Goal: find among 15 crystals of space group Pmm2 one with a mean nearest-neighbour distance of 2.5976 Å within 0.0200 Å. Candidates are calculated one after another using r2SCAN in VASP 6.6.1. Already available for all candidates: the mean atomic mass.

```
candidate   mean atomic mass (u)
HfTi2TaSi4                 70.94
GaAl3As4                   56.29
Al5GaSb5As                 74.03
Si3Ge4Pb                   72.75
Al4SbAs2P                  51.31
KGaSeO                     50.95
Hg4Te2SeS                 146.07
Al12CuIr3                  60.25
Ag2HgSnTe4                130.68
Cr2TlBiO6                  61.33
Co2NiCu                    60.03
Al3BSb4                    72.35
PtRuW2                    165.96
WMo3C4                     64.97
Al4SbAs2N                  49.19
```

For crystals of space group Pmm2, earlier results link mean atomic mass and mean nearest-neighbour distance. A higher mean atomic mass mostly means a larger mean nearest-neighbour distance. The next candidate is chosen on that basis.

The first candidate is KGaSeO. Its mean nearest-neighbour distance comes out as 2.2208 Å. Too low. So the next pick has a higher mean atomic mass. Ag2HgSnTe4, with 130.68 u, gives 2.7681 Å. The result is above the target. Al5GaSb5As has a lower mean atomic mass (74.03 u) and is tried next. It gives 2.6034 Å. This is the crystal the search was for. The search ends.